At which share of Sn replaced by Ge does the band gap of Sn4Se3S5 (single layer) reach 0.63 eV, within 0.05 eV? To answer this, calculations with PBEsol in GPAW are run at several settings. In answering it, we can draw only on calculations at 0, 25, 50 and 100 %, the settings at which runs are possible.

Starting at 50 %, we obtain 0.35 eV. The value so far lies below the target. Since one run cannot show the direction to go, we try 25 % next and obtain 0.62 eV. This meets the target of 0.63 eV within the tolerance, and so the search is finished.